## Finding the biaxial strain in the (0001) plane that gave ScAlGa2N4 (P3m1) a set band gap

Goal: a band gap of 2.53 eV (within 0.02 eV) for ScAlGa2N4 (P3m1), to be reached by adjusting the biaxial strain in the (0001) plane. All runs used r2SCAN in VASP 6.6.1. Geometry: relaxed with PBE prior to the calculations recorded here. Runs were possible only at 0, +1.2, +2.4 and +3.6 %.

Started at 0 %. Result: 2.77 eV. The first run had used a setting at one end of the range, and its result was too high. Only settings on one side were left, so +2.4 % came next. It gave 2.53 eV. The result lay within the tolerance, so the search stopped there.